Screening crystals of four elements for a target minimum direct gap

This search looks for a minimum direct gap of 0.428 eV, within 0.080 eV, among 9 crystals of four elements. Each candidate is calculated in turn, using PW91 in VASP. The following table gives the known volume per atom of the candidates. All values are from earlier calculations.

```
candidate          volume per atom (Å³)
BaGeCO (P3m1)                     18.06
Li2TaNbSe6 (R3)                   22.47
Mg2Zn4Se5S (P3m1)                 24.04
TaPb2BiO6 (Fm-3m)                 15.84
Al2GaSb2As (Imm2)                 27.90
Al2GaInN4 (P-42m)                 12.13
ZrPbSeO2 (P4/mmm)                 19.29
Ca2TiSiO6 (Fm-3m)                 10.45
SrSnB2O6 (R-3)                    12.31
```

The search relies on a rule for crystals of four elements. From earlier results, those with a larger volume per atom mostly show a smaller minimum direct gap.

The search begins with Ca2TiSiO6, which gives 2.409 eV.

This is too high. So a crystal with a larger volume per atom is next: ZrPbSeO2, with 19.29 Å³. It gives 1.154 eV.

A linear estimate from the last two results gives a volume per atom of about 24.40 Å³. The closest remaining candidate is Mg2Zn4Se5S, at 24.04 Å³. The result is 1.470 eV.

Mg2Zn4Se5S goes the wrong way. The volume per atom alone does not decide the result. We continue. A larger volume per atom is sought because the last value is too high. The candidate Al2GaSb2As (27.90 Å³) is taken and gives 0.426 eV.

This is the crystal the search looked for.